# CaCd2P2 (P-3m1): choice of biaxial strain in the (0001) plane for a target maximum zone-centre phonon frequency without LO shift

For CaCd2P2 (P-3m1), the biaxial strain in the (0001) plane is varied until the maximum zone-centre phonon frequency without LO shift comes within 0.9 cm⁻¹ of 248.8 cm⁻¹. All runs use PBEsol in VASP. The settings that can be computed are -2, -1, 0, +1 and +2 %.

The first run, at -1 %, gives 260.5 cm⁻¹. This is too high. One run does not show which way to go, so a second run is made at -2 %. It gives 268.8 cm⁻¹. The last two points, joined by a straight line, meet the target at about +0.4 %. The closest setting on offer is 0 %. There the value is 253.8 cm⁻¹. The next setting comes from a straight line through the last two runs, which gives about +0.7 %. The nearest available choice is +1 %. The run there gives 251.5 cm⁻¹. A linear estimate from the last two runs puts the target near +2.2 %. The run is made at +2 %, the closest available setting. The result is 249.3 cm⁻¹. The result meets the target within the tolerance. No further runs are needed.